Here's the question: at which pressure does the band gap of Na3LiZn2S4 (Imm2) reach 1.72 eV, to within 0.02 eV? We answer it with PBEsol calculations in VASP. Our options for the calculation are 0, 5, 10 and 20 GPa. Any answer has to be one of these.

The first run, at 10 GPa, gives 1.80 eV. That's too high, and from one run we can't tell which way to move, so the next run is at 0 GPa. It gives 1.49 eV. So the target lies between the results at 0 GPa and 10 GPa, and we try 5 GPa, in between. That gives 1.71 eV. So we are within the tolerance of the target and can stop here.